## Working out the pressure needed for a given volume per atom in Zn2Cd3Sn3O8 (P4mm)

We used VASP with PBE+D3(BJ) to work out which pressure gave Zn2Cd3Sn3O8 (P4mm) a volume per atom of 13.5 Å³, allowing 0.1 Å³ either way. Only the settings 0, 1, 2, 3 and 4 GPa are admissible for the calculations.

At 0 GPa, the starting point, the calculation gave 16.1 Å³. At this point the value was too high. We knew that pressure lowers the volume per atom, so we moved to 2 GPa, which gave 14.8 Å³. From the last two runs, a linear estimate gave about 4.0 GPa. We could not run exactly there, so we took 4 GPa and got 13.5 Å³. This result was close enough to the target of 13.5 Å³, and the search ended after three runs.